Identification of a crystal with a given maximum zone-centre phonon frequency without LO shift from among crystals of three elements

Using WC in Quantum ESPRESSO 7.5, the maximum zone-centre phonon frequency without LO shift is calculated for one candidate after another, in order to find which of 10 crystals of three elements reaches 438 cm⁻¹ within 8 cm⁻¹. The table below lists the mean nearest-neighbour distance of each candidate, as obtained in earlier calculations.

| candidate | mean nearest-neighbour distance (Å) |
|---|---|
| Ca3GeO (Pm-3m) | 2.528 |
| LiMgP (half-Heusler) | 2.597 |
| CaMg2Bi2 (P-3m1) | 2.988 |
| ZrFe2Sn (Heusler) | 2.670 |
| Ca3SiO (Pm-3m) | 2.523 |
| NaLiCl2 (P4/mmm) | 2.703 |
| KGaHg2 (F-43m) | 3.180 |
| Al2SbAs (P4/mmm) | 2.748 |
| Hg3PbTe4 (P-43m) | 2.881 |
| HfTeF2 (P4/mmm) | 2.234 |

The choice is guided by earlier results for crystals of three elements: where the mean nearest-neighbour distance is larger, the maximum zone-centre phonon frequency without LO shift mostly takes a smaller value.

1. The first candidate is ZrFe2Sn, whose maximum zone-centre phonon frequency without LO shift comes out as 242 cm⁻¹.
2. The result lies below the target. The next choice is therefore HfTeF2, whose mean nearest-neighbour distance of 2.234 Å is smaller. Its result is 442 cm⁻¹.

This crystal therefore satisfies the condition, and the search ends after two runs.